Which share of Ti replaced by Zr gives TiNiGe (half-Heusler) a lattice parameter a of 5.73 Å, to within 0.01 Å? We find out by calculating with PBE0 in the unnamed code. We can only run calculations at 0, 25, 50, 75 and 100 %, so those are the settings we have to work with.

The first run, at 100 %, gives 5.84 Å.

Starting at an end of the range, we get a value that is too high. That leaves one direction to search in. 50 % comes next and gives 5.73 Å.

That falls inside the tolerance around the target, and we are done after two runs.